Al6AsP5 (P-4m2): density against pressure

Search for the pressure that brings the density of Al6AsP5 (P-4m2) to 2.57 g/cm³, within 0.01 g/cm³, using PBE calculations in GPAW 26.7.0. The available settings are 0, 1, 2, 3 and 4 GPa. No runs are possible between or beyond them.

First run at 0 GPa: 2.54 g/cm³. The result is too low, and pressure raises the density. Moved to 1 GPa accordingly, which gives 2.57 g/cm³. Inside the tolerance, so search finished. Total: two runs.